Which share of S replaced by Te brings the formation energy of Cs2HgS2 (Pbam) to -0.7767 eV/atom, within 0.0070 eV/atom? PBEsol calculations in ABINIT give the answer. Settings are limited to 0, 25, 50, 75 and 100 %.

First run at 0 %: -0.8879 eV/atom. The opening run took the outermost setting and fell short of the target. This leaves a single direction open. Moving to 25 % gives -0.8432 eV/atom. The last step went the right way but not far enough, so the next run goes further, to 50 %: -0.8047 eV/atom. The linear estimate from the last two runs is about 68 %, so the next run is at 75 %, the nearest setting: -0.7735 eV/atom. This meets the target of -0.7767 eV/atom within tolerance, and no further runs are needed.